The target is a maximum atomic spin moment of 2.850 μB for MnO2 (Pnma), with a tolerance of 0.006 μB. The biaxial strain in the (001) plane is varied, and each setting is calculated with PBE+U in SIESTA 5.4.2. Before these calculations, the structures had been relaxed with PBE. Only the values -3, -1.5, 0, +1.5 and +3 % can be sampled in the calculations.

A first run at 0 % yields 2.877 μB. The value is too high. With one run, the direction is not yet known. A second run at −3 % gives 2.825 μB. A straight line through the last two runs reaches the target at about −1.6 %. The nearest available setting is −1.5 %, which gives 2.848 μB. The value is within the tolerance. No further runs are needed. The search took three runs.